The maximum zone-centre phonon frequency without LO shift of crystals that contain iodine: looking for a match

Using PET-MAD-S 1.6 in UPET, we calculate the maximum zone-centre phonon frequency without LO shift of 12 crystals that contain iodine, one at a time, until we find one at 95 cm⁻¹ within 10 cm⁻¹. From earlier calculations, we already know the volume per atom of each candidate. The table below lists these values.

| candidate | structure | volume per atom (Å³) |
|---|---|---|
| V2Se8I | I422 | 26.934 |
| CsPbIBr2 | Amm2 | 44.747 |
| K2SnI6 | Fm-3m | 42.594 |
| BaSrI2F2 | R-3m | 32.049 |
| Ag2ICl | P3m1 | 31.053 |
| Li2ICl | P3m1 | 26.194 |
| KPbIBrCl | Pmmm | 42.064 |
| TlPbI3 | cubic perovskite | 49.099 |
| Cs2LiGaI6 | P4/mmm | 39.930 |
| Cu2ICl | P3m1 | 23.294 |
| Pb4CI4 | I4/mmm | 31.968 |
| Cs2SnI5Br | I4mm | 43.669 |

For crystals that contain iodine, earlier results point to an opposite trend: a larger volume per atom mostly means a lower maximum zone-centre phonon frequency without LO shift. That trend guides our choice.

1. We begin with K2SnI6, which gives 162 cm⁻¹.
2. Too high. The next candidate should have a larger volume per atom, so we pick TlPbI3, with 49.099 Å³, and get 93 cm⁻¹.

That makes this crystal the one we wanted, and the search is done.